Using VASP 6.6.1 and PBEsol, we look for the pressure at which the calculated volume per atom of TiSO5 (Pnma) equals 13.566 Å³, allowing a deviation of 0.040 Å³. For this task, the runs have been set up at 0, 1.5, 3, 4.5 and 6 GPa and at no other settings.

A first run at 0 GPa gives a value of 13.737 Å³.
Our current result is too high, and we know that pressure lowers the volume per atom. This tells us which side of the range to search, and the next run, with 1.5 GPa, gives 13.540 Å³.
This meets the target of 13.566 Å³ within the tolerance, and the search is complete.